This entry follows a search through 10 crystals that contain sodium for a density of 2.2 g/cm³, within 0.1 g/cm³. Each candidate is calculated in turn with PBE, using VASP.

The candidates and their known values of mean atomic mass are listed below.

```
candidate         structure  mean atomic mass (u)
NaSrYWO6              F-43m                  47.9
NaTa                 P4/mmm                 102.0
Na2C                 P6/mmm                  19.3
NaCuH3     cubic perovskite                  17.9
NaRh                   Pnma                  62.9
Na2Sb          antifluorite                  55.9
NaF                wurtzite                  21.0
NaInSe               P4/mmm                  72.3
Na16H                    P1                  21.7
Na3ZrB                Pm-3m                  34.2
```

The choice is guided by earlier results for crystals that contain sodium, where the density is mostly higher when the mean atomic mass is higher.

Starting with NaRh, we get 5.3 g/cm³. The result is above the target, so the next candidate should have a lower mean atomic mass. Na16H, with 21.7 u, comes out at 1.0 g/cm³. Drawing a straight line through the last two points, the target should sit near a mean atomic mass of 33.2 u. Na3ZrB is nearest among those left, with 34.2 u, and comes out at 2.3 g/cm³. This is the crystal the search was after, found after three runs.